Below, 10 crystals of space group I4mm are examined one at a time until one has a product of resistivity and mean free path within 0.4 ×10⁻¹⁶ Ω m² of 11.1 ×10⁻¹⁶ Ω m². Each product of resistivity and mean free path is calculated with PBEsol in VASP.

The volume per atom of each candidate is known from earlier calculations and is listed below.

| candidate | volume per atom (Å³) |
|---|---|
| SrMg2AlIn | 26.21 |
| Zr2NbCN2 | 11.64 |
| CoNiRu | 11.36 |
| SrGa3Pt | 20.14 |
| AlCuRu | 12.85 |
| Cu2Au2SnSb | 18.01 |
| TaWMo | 16.13 |
| Ta2VSiC2 | 13.01 |
| NiRhRu | 12.50 |
| AlCoAg | 13.39 |

Earlier results for crystals of space group I4mm show that those with a larger volume per atom mostly have a larger product of resistivity and mean free path. This guides the choice of the next candidate.

For the first candidate, SrGa3Pt, the product of resistivity and mean free path comes out as 12.3 ×10⁻¹⁶ Ω m². Since the result exceeds the target, the next choice is Cu2Au2SnSb, whose volume per atom of 18.01 Å³ is smaller. It yields 12.0 ×10⁻¹⁶ Ω m². A straight line through the last two results puts the target at a volume per atom of about 11.62 Å³. Of the remaining candidates, Zr2NbCN2 comes nearest (11.64 Å³), and it gives 8.9 ×10⁻¹⁶ Ω m². The last two results, joined by a straight line, suggest a volume per atom of about 16.16 Å³. Among those left, TaWMo (16.13 Å³) is closest. The result is 9.4 ×10⁻¹⁶ Ω m². No candidate was found. Going by the results collected and the rule used to choose candidates, a crystal that meets the target would have a volume per atom between 16.13 Å³ and 18.01 Å³. None of the candidates still untried falls there. The best result, 12.0 ×10⁻¹⁶ Ω m², belongs to Cu2Au2SnSb.